## Finding the strain along [100] under uniaxial stress that gives Ga2SiS (I-42d) the wanted minimum direct gap

The aim is to locate the strain along [100] under uniaxial stress for which Ga2SiS (I-42d) has a minimum direct gap of 2.152 eV, accurate to 0.005 eV, and VASP calculations at the DD-RSH-CAM level serve this purpose. The crystal structures used here had previously been relaxed with r2SCAN. In practice this question can only be addressed at -1, 0, +1 and +2 %, since these are the only settings at which runs are possible.

The opening run is made at 0 % and returns 2.240 eV. Being too high, the value calls for a second run to find the direction, and at +2 % this yields 2.153 eV. Since this meets the target of 2.152 eV within the tolerance, the search ended here, having required two runs in all.